At which biaxial strain in the (0001) plane does the volume per atom of ScGaN2 (R-3m) reach 11.07 Å³, within 0.01 Å³? We answer this with calculations using RPBE in VASP 6.6.1. One practical point before we go on: calculations can be done only at -0.5, 0, +0.5 and +1 %.

For a start, we try 0 %, which gives 10.89 Å³. The current result is too low. We can use what we know, namely that stretching a crystal usually gives it more volume, to pick +0.5 % as the next setting. It gives 10.98 Å³. If we draw a straight line through the last two results, it hits the target at about +1.00 %. We run the nearest available setting, +1 %, and get 11.07 Å³. Good, that lies within the tolerance of the target value. The search ends here.